# Choice of the biaxial strain in its plane for a prescribed minimum direct gap of Pt3Te2Se2S2 (single layer)

Objective: the biaxial strain in its plane at which Pt3Te2Se2S2 (single layer) has a minimum direct gap of 0.94 eV, to within 0.01 eV. Method: PBEsol as implemented in GPAW. Calculations are available only at the following settings: -1, 0, +1 and +2 %.

The first setting, 0 %, yields 0.90 eV. The result is below the target. A single run does not indicate the direction, so +1 % is tested next, giving 0.96 eV. The search terminates with no qualifying setting. Between the neighbouring settings 0 % and +1 % the result crosses the target of 0.94 eV, but both values miss it by more than the tolerance. +1 % comes closest with 0.96 eV, and linear interpolation locates the target at roughly +0.7 %.